## Search among crystals of three elements for a wanted volume per atom

We searched 12 crystals of three elements for one with a volume per atom of 13.94 Å³, within 0.50 Å³, calculating the volume per atom of each candidate in turn with revPBE in VASP.

The following table lists the mean atomic mass, already known for each candidate.

| candidate | mean atomic mass (u) |
|---|---|
| BaTiO3 (P4mm) | 47 |
| LaRhGe3 (I4mm) | 92 |
| CeRh3B2 (P6/mmm) | 78 |
| SrCu2As2 (I4/mmm) | 73 |
| SrAuSi3 (I4mm) | 74 |
| CsSnI3 (cubic perovskite) | 126 |
| HfSiO4 (I4_1/amd) | 45 |
| CsCaF3 (cubic perovskite) | 46 |
| SrMn2P2 (P-3m1) | 52 |
| BaZrO3 (cubic perovskite) | 55 |
| KFeF3 (cubic perovskite) | 30 |
| CsSe2N (R-3m) | 76 |

The choice of the next candidate followed earlier results for crystals of three elements, in which a higher mean atomic mass was mostly accompanied by a larger volume per atom.

We started with SrCu2As2, which gave 20.04 Å³.

Since the value was too high, the next candidate had a lower mean atomic mass. This was BaZrO3, with a mean atomic mass of 55 u, and it gave 15.46 Å³.

A linear estimate based on the last two results gave a mean atomic mass of about 49 u. BaTiO3, with 47 u, came nearest of the candidates left and gave 14.00 Å³.

This was the crystal in question, found after three runs.